A search over biaxial strain in its plane for a target maximum zone-centre phonon frequency without LO shift of BSb (single layer)

This section searches for the biaxial strain in its plane that brings the maximum zone-centre phonon frequency without LO shift of BSb (single layer) to 736.0 cm⁻¹, within 6.0 cm⁻¹. All runs use PBEsol in ABINIT 10.8.3. We can only run the calculations at -1, 0, +1 and +2 %.

We begin with a run at +1 %, which gives 688.7 cm⁻¹.
The value lies below the target. Since a single run does not tell us the direction, we try +2 % next and obtain 661.5 cm⁻¹.
From a linear estimate based on the last two runs, we expect the target near −0.7 %. We run at −1 %, the closest available setting, and obtain 747.0 cm⁻¹.
The runs at −1 % and +1 % fall on opposite sides of the target. We try 0 % in between and get 717.5 cm⁻¹.
The search ends here without a setting that works. Between −1 % and 0 % the result crosses 736.0 cm⁻¹, but both values fall outside the tolerance. Of the two, −1 % comes closest with 747.0 cm⁻¹. A straight line between them hits the target at roughly −0.6 %.